**Finding the strain along [001] under uniaxial stress at which ZnCdSnO4 (Pmma) reaches a chosen mean nearest-neighbour distance**

Here I looked for the strain along [001] under uniaxial stress that gives ZnCdSnO4 (Pmma) a mean nearest-neighbour distance of 2.0312 Å, allowing a deviation of 0.0006 Å. All runs used PBEsol in VASP. Since the calculations can only be done at -1.5, 0, +1.5 and +3 %, the question really comes down to which of these settings gets closest.

Starting at 0 %, the value is 2.0329 Å. The current result is too high, and stretching a crystal usually moves its atoms apart. Putting those two together, the next setting to try was -1.5 %. It gave 2.0297 Å. No setting hits the target. The results for -1.5 % and 0 %, which are neighbours in the range, bracket 2.0312 Å, but neither is within the tolerance. The closer of the two is -1.5 %, at 2.0297 Å. A straight line between them reaches 2.0312 Å at about -0.8 %.